Tuning the volume per atom of LaS (rock salt) by share of La replaced by Sc

We searched for the share of La replaced by Sc that brought the volume per atom of LaS (rock salt) to 25.571 Å³, to within 0.400 Å³, using SevenNet-l3i5 calculations in SevenNet. Only a fixed set of settings was available for the simulations: 0, 33.3, 66.7 and 100 %.

Starting at 66.7 %, the calculation returned 20.284 Å³. Since the result fell short and a single run said nothing about the direction, 0 % was tried next. It gave 25.403 Å³. The value was within the tolerance of the target, which ended the search after two runs.